### Tuning the lattice parameter c of Na9Ga4 (Cmcm) by pressure

Target: a lattice parameter c of 27.205 Å for Na9Ga4 (Cmcm), within 0.060 Å. Variable: pressure. Method: r2SCAN in the unnamed code. The set of possible settings is fixed. It consists of 0, 1, 2 and 3 GPa.

The search begins at 3 GPa, with a result of 25.907 Å. Because pressure usually shortens the lattice parameters and the current value is too low, the next setting to try is 1 GPa. This yields 26.669 Å. By a linear estimate the target lies near -0.4 GPa. The nearest setting available is 0 GPa. Result: 27.206 Å. The target was 27.205 Å. This result is within the tolerance, so the search ends.